**Tuning the volume per atom of Cs2YAsSe (P-6m2) by biaxial strain in the (0001) plane**

The task is to find the biaxial strain in the (0001) plane at which Cs2YAsSe (P-6m2) has a volume per atom of 40.16 Å³, within 0.08 Å³. The runs use LDA in VASP. Only the following settings are available: -1, 0, +1 and +2 %.

Start at 0 %. Result: 39.57 Å³. Because stretching a crystal usually gives it more volume and the current value is too low, the next setting to try is +2 %. This yields 40.64 Å³. Draw a straight line through the last two results. It meets the target at roughly +1.1 %. Next run: +1 %, giving 40.11 Å³. The tolerance is met. The search stops here.